I wanted the pressure at which Sn3Bi2 (Pn-3m) has a volume per atom of 36.392 Å³, to within 0.100 Å³. To find it, I ran PET-MAD-S 1.6 in UPET 0.3.1. I have 0, 0.5, 1 and 2 GPa to choose from when setting up runs, and nothing in between.

At 0.5 GPa the result is 37.839 Å³. The result so far is too high. Since pressure lowers the volume per atom, I moved to 1 GPa, which gives 37.327 Å³. By a straight line through the two latest results the target lies at about 1.91 GPa. At 2 GPa, the closest available, I get 36.405 Å³. This lies within the tolerance, which ends the search after three runs.